### The maximum zone-centre phonon frequency without LO shift of Sr2ZrPbO6 (Fm-3m) as the pressure is varied

The task is to find the pressure at which Sr2ZrPbO6 (Fm-3m) has a maximum zone-centre phonon frequency without LO shift of 860 cm⁻¹, to within 3 cm⁻¹, using calculations with PBEsol in VASP 6.6.1. You are limited to the settings 0, 2.5, 5 and 7.5 GPa, and no runs can be made at values in between.

At 0 GPa, where we start, the calculation gives 798 cm⁻¹.

Run one took an extreme setting and fell short. Settings on one side are all that is left. Trying 5 GPa gives 839 cm⁻¹.

A linear estimate from the last two runs puts the target at roughly 7.6 GPa. The nearest setting available is 7.5 GPa, which gives 858 cm⁻¹.

The result is within the accepted tolerance, so we can stop.